Of 8 crystals of space group P-4m2, which reaches a band gap of 3.324 eV, within 0.090 eV? Calculations with B3LYP in VASP answer this, one candidate at a time. Before these calculations, each structure was relaxed with PBE.

The mean atomic mass of each candidate is already known:

```
candidate  mean atomic mass (u)
ZnCdO2                     52.4
GaInN2                     53.1
ScTaO4                     48.3
HfSnO4                     60.2
LuNbO4                     55.3
HgCdTe2                   142.1
MgZnO2                     30.4
KNa3Se2                    44.3
```

Among crystals of space group P-4m2, those with a higher mean atomic mass have mostly had a smaller band gap in earlier results, and the search uses this.

For ScTaO4, the first candidate, the band gap is 4.390 eV. The value lies above the target, so LuNbO4 is chosen for its higher mean atomic mass, 55.3 u. It yields 3.276 eV. That is close enough to the target, and this crystal is the one looked for.